Which of 10 crystals that contain arsenic has a band gap of 1.95 eV, within 0.08 eV? The band gap is calculated with AM05 in SIESTA, one candidate at a time. Before these calculations, the structures had been relaxed with a different method, PBEsol. The search is guided by the mean atomic mass, which is known for all candidates:

| candidate | structure | mean atomic mass (u) |
|---|---|---|
| FeAs | P6_3/mmc | 65.4 |
| Cd2Ge2BiAs2P | C2 | 95.0 |
| Al2GaSb2As | I-4m2 | 73.7 |
| AgAsF4 | Pmn2_1 | 43.1 |
| Ag3AsO3 | R3c | 63.8 |
| Zn4CuAs3 | P-6m2 | 68.7 |
| GaAlAs2 | Cm | 61.6 |
| AlAs | wurtzite | 51.0 |
| CdAs2O6 | P-31m | 39.8 |
| Al3Ga3AsP5 | Cm | 43.3 |

For crystals that contain arsenic, earlier results suggest that a higher mean atomic mass usually comes with a smaller band gap, so the choice follows that trend. The search begins with Cd2Ge2BiAs2P, and the result is 0.00 eV. The last value is too low. Choosing a lower mean atomic mass leads to Ag3AsO3, with a mean atomic mass of 63.8 u, which gives 1.94 eV. The search ends here after two runs: this crystal meets the target.